# Biaxial strain in the (10-10) plane as a control on the density of Ti (hcp)

Using AM05 in VASP, we look for the biaxial strain in the (10-10) plane that brings the density of Ti (hcp) to 4.762 g/cm³, allowing a tolerance of 0.010 g/cm³. Calculations are available only at the following settings: -2.4, -1.2, 0, +1.2 and +2.4 %.

The first run, at +1.2 %, gives 4.704 g/cm³.
The current value is too low, and the physics offers a clear guide here: stretching a crystal usually lowers its density. Following this, the search turns to −1.2 %, where the value is 4.829 g/cm³.
A straight line through the last two runs reaches the target at about +0.1 %. The nearest available setting is 0 %, which gives 4.768 g/cm³.
With the result now inside the tolerance, the search ends. It required three runs in all.